The question was which of 10 crystals that contain mercury has a density of states near the Fermi level of 0.588 states/eV per atom, within 0.020 states/eV per atom. We calculated the density of states near the Fermi level for one candidate at a time with optB86b-vdW in VASP. Before these calculations, all structures had already been relaxed with r2SCAN.

The table below gives the known mean atomic mass of each candidate.

| candidate | structure | mean atomic mass (u) |
|---|---|---|
| HgPb2 | I4/mcm | 205.0 |
| ZnHgTeS | R3m | 106.4 |
| Hg4Te2SeS | C2/m | 146.1 |
| TlHgBr3 | cubic perovskite | 128.9 |
| TiHg | P4/nmm | 124.2 |
| CsHgBr3 | cubic perovskite | 114.6 |
| KHgBr3 | cubic perovskite | 95.9 |
| Sr2HgPt | R3m | 142.7 |
| RbHgBr3 | cubic perovskite | 105.2 |
| Hg3SnTe2S2 | P4/mmm | 130.0 |

Earlier results for crystals that contain mercury showed that those with a higher mean atomic mass mostly have a higher density of states near the Fermi level. This guided the choice of candidates.

1. The search began with KHgBr3. Its density of states near the Fermi level was 0.178 states/eV per atom.
2. Too low. The next candidate, Sr2HgPt, had a higher mean atomic mass of 142.7 u and came out at 0.578 states/eV per atom.

So this was the crystal in question, found after two runs.